At which share of Br replaced by I does the mean nearest-neighbour distance of Cs2AgBiBr6 (Fm-3m) come to 3.16 Å, within 0.01 Å? This is answered with calculations using PET-MAD-S 1.6 in UPET. The choice is limited to 0, 33.3, 66.7, 83.3 and 100 %, because runs were possible only at these settings.

At 83.3 %, the first calculation gives 3.18 Å.

The value is too high. Since a single run does not show the direction, a second run follows at 66.7 %, giving 3.15 Å. The result lies close enough to 3.16 Å to count as a match, and the search stopped here.